At which strain along a shortest lattice vector under uniaxial stress does MoS2 (single layer) reach a band gap of 1.56 eV, within 0.02 eV? Runs with r2SCAN in VASP 6.6.1 answer this. Only -1.5, 0, +1.5 and +3 % are open for calculation.

First run at 0 % gives 1.69 eV. The value is above target. To find the direction, a second run at +1.5 % gives 1.57 eV. That meets the target of 1.56 eV within tolerance. Search closed after two runs.